Among 11 crystals of space group P6_3/mmc, we look for one with a Young's modulus of 297.43 GPa, to within 10.00 GPa. Candidates are calculated one after another with PET-MAD-S 1.6 in UPET.

Earlier calculations give the volume per atom for each candidate, as listed below.

| candidate | volume per atom (Å³) |
|---|---|
| GaInS3 | 21.175 |
| HfTiSi | 16.684 |
| YP | 28.132 |
| Hf2SN2 | 14.189 |
| GaInSe3 | 24.893 |
| Cs2S | 38.096 |
| HfC | 14.919 |
| ScTaC2 | 11.751 |
| WMo2N3 | 9.989 |
| Li2MgPb | 22.611 |
| GaInO3 | 11.492 |

Among crystals of space group P6_3/mmc, a larger volume per atom has mostly gone with a lower Young's modulus in earlier results. The search uses this as a guide. The first candidate is HfTiSi. Its Young's modulus comes out at 179.83 GPa. The value is below the target. The next candidate, WMo2N3, has a smaller volume per atom of 9.989 Å³ and yields 443.14 GPa. A straight line through the last two results puts the target at a volume per atom of about 13.694 Å³. Of the remaining candidates, Hf2SN2 comes nearest (14.189 Å³). It gives 165.61 GPa. Linear estimate: volume per atom about 12.194 Å³. Nearest remaining candidate: ScTaC2, 11.751 Å³. Result: 291.73 GPa. This is the crystal that was looked for. The search took four runs.